Target: minimum direct gap of CaO (rock salt) equal to 3.812 eV, tolerance 0.005 eV. Variable: shear strain between [110] and [001]. Method: PBEsol. Program: the unnamed code. Runs are available only at the following settings: 0, +1.8, +3.6 and +5.4 %.

The first run is made at 0 % and gives 3.916 eV. Run 1 was made at an extreme setting, and its result was too high. The search therefore continues on one side only, with +1.8 %. Result: 3.884 eV. Assuming a linear dependence between the last two runs gives +5.9 %. The closest setting available, +5.4 %, yields 3.810 eV. This is within the tolerance, and the search ends.